Our question is at what pressure the density of WTeS (R3m) reaches 9.47 g/cm³, allowing a tolerance of 0.03 g/cm³. To answer it, we run calculations with vdW-DF-cx in SIESTA 5.4.2. Only 0, 1, 2 and 4 GPa are available as settings for the runs, and any answer must be chosen from among them.

At 0 GPa, the starting point of the search, the result is 8.95 g/cm³.

Because the current value is too low, we need to push it the other way. Here a basic physical fact helps: pressure raises the density. Following it, we choose 2 GPa and obtain 9.24 g/cm³.

From a linear estimate based on the latest two runs, the target should be reached at about 3.6 GPa. We choose 4 GPa as the nearest setting and obtain 9.48 g/cm³.

This is close enough to 9.47 g/cm³ to count as a match, so no further runs are needed. In total we made three runs.